Among 14 crystals of space group Pm-3m that contain oxygen, I looked for one with a volume per atom of 9.0 Å³ within 1.0 Å³, calculating the volume per atom with LAK in VASP 6.6.1 for one candidate at a time.

For all candidates the mean atomic mass is available beforehand. I list it in the following table.

| candidate | mean atomic mass (u) |
|---|---|
| Yb3SnO | 130.8 |
| Mg3CuO4 | 25.1 |
| Mg3CdO4 | 31.2 |
| Mg3SnO4 | 32.0 |
| Sc3InO | 53.1 |
| Sc3GaO | 44.1 |
| Ca3SnO | 51.0 |
| Y3MgO | 61.4 |
| Ba3SnO | 109.3 |
| Sr3SnO | 79.5 |
| Sr3InO | 78.7 |
| Ba3InO | 108.6 |
| Mg3ZnO4 | 25.3 |
| Sc3AlO | 35.6 |

Within crystals of space group Pm-3m that contain oxygen, earlier calculations show that the volume per atom mostly rises together with the mean atomic mass, such that a higher mean atomic mass means a larger volume per atom. The search followed this trend. I began with Sc3AlO and found a volume per atom of 17.2 Å³. The value exceeds the target. I therefore chose a candidate with a lower mean atomic mass, namely Mg3CuO4 (25.1 u), and obtained 9.4 Å³. This matches the target of 9.0 Å³ within the tolerance, so the search ended here after two runs.